At which strain along [010] under uniaxial stress does the transverse strain of Sc3AlO6 (Cm) reach 0.35 %, within 0.03 %? I answered this with PBE calculations in VASP 6.6.1. I have -1.6, -0.8, +0.8 and +1.6 % to choose from when setting up runs, and nothing in between.

At −0.8 % the result is 0.17 %. The result so far is too low. Since a crystal that is stretched in one direction usually shrinks across it, I moved to −1.6 %, which gives 0.34 %. That is close enough to 0.35 %, so I ended the search here.